Searching among crystals that contain tantalum for a given minimum direct gap

Among 10 crystals that contain tantalum, one with a minimum direct gap of 1.529 eV, within 0.080 eV, is sought. Candidates are calculated one at a time with PBEsol in CP2K.

Earlier calculations give the formation energy of each candidate:

| candidate | structure | formation energy (eV/atom) |
|---|---|---|
| TaSn2BiO6 | R-3 | -1.80 |
| Ca2TaSbO6 | I4/m | -2.49 |
| TaAlO4 | I-4m2 | -2.97 |
| Na2TaNbO6 | Fm-3m | -2.66 |
| Sc2TaNbO8 | P2 | -3.25 |
| K2TaNbO6 | Fm-3m | -2.70 |
| Rb2TaNbO6 | Fm-3m | -2.62 |
| YScTa2O8 | Cm | -3.26 |
| Cs2TaNbO6 | Fm-3m | -2.44 |
| Ta2NbPO10 | Cm | -2.57 |

The choice is guided by earlier results for crystals that contain tantalum: where the formation energy is higher, values of minimum direct gap are mostly lower.

For Ca2TaSbO6, the first candidate, the minimum direct gap is 1.809 eV.

This is more than the target, which points toward a higher formation energy. Cs2TaNbO6, with -2.44 eV/atom, gives 1.484 eV.

This is the crystal that was looked for, and the search ends.